Which biaxial strain in the (0001) plane gives AlGa3O6 (R3) a minimum direct gap of 2.90 eV, to within 0.05 eV? Calculations with LDA in SIESTA are used to find out. Consider only -1.5, 0, +1.5 and +3 %, since runs at any other setting are not possible here.

The first run, at 0 %, gives 3.66 eV.
Too high. To learn which way to move, a second run follows at −1.5 %, giving 3.86 eV.
We reverse direction and calculate at +1.5 %, obtaining 3.33 eV.
The line through the two most recent results meets the target at roughly +3.9 %. Rounded to an available setting, this is +3 %, giving 2.93 eV.
The result is within the tolerance of the target value, so no further run is needed. The search took four runs.